Pressure and the mean nearest-neighbour distance of WSi2 (I4/mmm)

The target is a mean nearest-neighbour distance of 2.5916 Å for WSi2 (I4/mmm), within 0.0007 Å. To find the pressure that gives it, runs with r2SCAN in VASP were made. At present, runs can be set up at 0, 1.5, 3, 4.5 and 6 GPa only.

At 1.5 GPa, the first run gives 2.5876 Å. Because pressure usually brings the atoms closer together, a value that is too low calls for a move toward 0 GPa. The run there gives 2.5913 Å. With this, the search is complete after two runs.